Locating the thickness of a film with (010) faces that yields a desired mean nearest-neighbour distance for NiPtSi2 (Pmc2_1)

For NiPtSi2 (Pmc2_1), we vary the thickness of a film with (010) faces until the mean nearest-neighbour distance matches 2.3431 Å to within 0.0007 Å, calculated with SevenNet-0 in SevenNet 0.13.0. Runs can be carried out only at 5.7, 11.5, 17.2 and 22.9 Å, with no intermediate settings.

The first run, at 11.5 Å, gives 2.3372 Å. Too low, but a single point leaves the direction open, so a second run follows at 5.7 Å. It yields 2.3285 Å. That step was in the wrong direction. A run on the opposite side, at 17.2 Å, yields 2.3408 Å. The result moved toward the target without reaching it. A run further on, at 22.9 Å, returns 2.3433 Å. No further adjustment is required, as this result meets the tolerance.

The table below summarizes every run in chronological order.

| thickness (Å) | mean nearest-neighbour distance (Å) |
|---|---|
| 11.5 | 2.3372 |
| 5.7 | 2.3285 |
| 17.2 | 2.3408 |
| 22.9 | 2.3433 |